# Screening crystals of space group R3m by elastic constant C13

Target: an elastic constant C13 of 57.1 GPa, within 3.0 GPa. Candidates: 10 crystals of space group R3m. Each is calculated in turn with MACE-MPA-0 in MACE 0.3.16.

The table lists the volume per atom of each candidate, taken from earlier calculations.

| candidate | volume per atom (Å³) |
|---|---|
| Mg3Cd4O7 | 14.9 |
| Al2PN | 15.2 |
| ScZn3InO6 | 12.9 |
| AlGaIn2SbAs3 | 28.3 |
| B4As2PN | 11.5 |
| Co2NiCu2 | 11.3 |
| CuSeCN | 19.8 |
| Bi5Sb3 | 35.4 |
| MnCrTe2 | 31.9 |
| Ga5As4P | 23.1 |

Among crystals of space group R3m, a larger volume per atom has mostly gone with a lower elastic constant C13 in earlier results. The choice follows this trend.

First: CuSeCN. Result: 33.7 GPa. Below the target. ScZn3InO6 has a smaller volume per atom, 12.9 Å³, and gives 77.5 GPa. A linear estimate from the last two results gives a volume per atom of about 16.1 Å³. The closest remaining candidate is Al2PN, with 15.2 Å³. It gives 67.1 GPa. The search stops here. Judging by the results and the rule that guided the search, a crystal with 57.1 GPa should have a volume per atom from 15.2 Å³ to 19.8 Å³. No candidate still untried has a volume per atom in that window. The closest was Al2PN, with 67.1 GPa.